The task here is to find the strain along [0001] under uniaxial stress at which the volume per atom of CsW3O9 (P6/mmm) comes to 13.983 Å³, within 0.010 Å³. We answer it by calculation with PBEsol in VASP. Only a discrete set of settings can be examined here, namely -1, -0.5, 0, +0.5 and +1 %.

A first calculation at -1 % yields 13.930 Å³. It helps here to recall that stretching a crystal usually gives it more volume. The value obtained so far is too low, so the next run uses 0 %, on the side this indicates, and yields 14.047 Å³. The last two runs, joined by a straight line, point to roughly -0.55 %. At -0.5 %, the nearest available setting, the result is 13.989 Å³. The result meets the target of 13.983 Å³ within the tolerance, which ends the search after three runs.